Among 12 crystals that contain niobium, a crystal with a volume per atom of 16.7 Å³ (tolerance 0.3 Å³) was sought. Each candidate was calculated in turn with PET-OMat-S in UPET. The mean atomic mass was known for each candidate in advance:

```json
[
  {"candidate": "NbMo2Si6 (C222)", "mean atomic mass (u)": 50},
  {"candidate": "NbSbTe8 (P4/m)", "mean atomic mass (u)": 124},
  {"candidate": "NbAu7 (Im-3m)", "mean atomic mass (u)": 184},
  {"candidate": "Ta2NbCN2 (Cm)", "mean atomic mass (u)": 82},
  {"candidate": "ZrNb2Mo2N5 (Imm2)", "mean atomic mass (u)": 54},
  {"candidate": "TaNbCo4 (P-6m2)", "mean atomic mass (u)": 85},
  {"candidate": "Ti2NbC2N (I4mm)", "mean atomic mass (u)": 38},
  {"candidate": "TaNb2Ru9 (Cmmm)", "mean atomic mass (u)": 106},
  {"candidate": "Nb2W3Mo2 (C2/m)", "mean atomic mass (u)": 133},
  {"candidate": "TaNb4C5 (P-6m2)", "mean atomic mass (u)": 61},
  {"candidate": "TaNb3O8 (Cmmm)", "mean atomic mass (u)": 49},
  {"candidate": "K2TaNbO6 (P4mm)", "mean atomic mass (u)": 45}
]
```

Previous results for crystals that contain niobium had shown that a higher mean atomic mass was mostly accompanied by a larger volume per atom, and the next pick was based on this.

TaNb2Ru9 was calculated first. Its volume per atom came out at 14.8 Å³. The value was below the target. Nb2W3Mo2 followed, with a higher mean atomic mass of 133 u, and yielded 16.6 Å³. This crystal satisfied the criterion, and the search was closed.